This search finds the biaxial strain in the (10-10) plane that gives MnFe3Co2 (P-3m1) a volume per atom of 11.11 Å³, within 0.02 Å³. Each run is a PBEsol calculation in Quantum ESPRESSO 7.5. Only the settings -1, 0, +1 and +2 % can be computed.

Run one, at 0 %: 10.97 Å³. The current value is too low, and stretching a crystal usually gives it more volume. This points to +2 % as the next setting. It gives 11.25 Å³. Drawing a straight line through the last two points puts the target near +1.0 %. At +1 %, the nearest available setting, the value is 11.11 Å³. That result meets the target of 11.11 Å³ within the tolerance. The search stops after three runs.